Using VASP with r2SCAN, I searched for the share of N replaced by O at which the lattice parameter b of CaCd2C3N6 (C2/m) comes to 10.915 Å, within 0.040 Å. The runs are limited to the following settings: 0, 5.56, 8.33 and 16.67 %.

First run at 8.33 %: 10.986 Å. Above target. To see which way to go, the next run is at 5.56 %, with 10.896 Å. That meets the target of 10.915 Å within the tolerance. The search is finished.